Calculations with MACE-MPA-0 in MACE are used to search 13 crystals of space group Pmm2 for a maximum zone-centre phonon frequency without LO shift of 1509.0 cm⁻¹, within 20.0 cm⁻¹. One candidate is calculated at a time.

The mean atomic mass of each candidate is already known and is listed below.

```
candidate    mean atomic mass (u)
AlGe2Sn                     72.74
KLaSn2O6                    51.14
ZnSnBiP                    106.01
Pd2SiGe                     78.39
InCuSn2O6                   51.18
NbW2MoC4                    75.57
Zn3AsP                      60.41
Zn6B2C3O3                   35.57
SrCaSn2O6                   46.11
Fe3CoNi5Pd3                 69.93
CsGaSO                      62.67
Nb2RuWC4                    64.85
CsInSO                      73.95
```

Earlier results for crystals of space group Pmm2 show that those with a higher mean atomic mass mostly have a lower maximum zone-centre phonon frequency without LO shift. This guides the choice of the next candidate.

For AlGe2Sn, the first candidate, the calculated maximum zone-centre phonon frequency without LO shift is 205.9 cm⁻¹. Since the result falls short of the target, the next candidate should have a lower mean atomic mass. This is Zn6B2C3O3 (35.57 u), which gives 1517.9 cm⁻¹. The search is therefore complete, with this crystal as the result after two runs.